In this part we want to find the pressure at which the lattice parameter a of Al2Ga2Se3S (P3m1) reaches 3.67 Å, within 0.01 Å. To answer this we ran calculations with rev-vdW-DF2 in Quantum ESPRESSO. Only the settings 0, 1, 2, 3 and 4 GPa were possible for the runs.

We started at 0 GPa and got 3.73 Å. Our current value is too high. From physics we expect that pressure usually shortens the lattice parameters. Following that, we chose 2 GPa, and it gave 3.69 Å.

A straight line through the last two runs reaches the target at about 3.0 GPa. The nearest setting we can use is 3 GPa, and it gives 3.67 Å. This meets the target of 3.67 Å within the tolerance, which ends the search.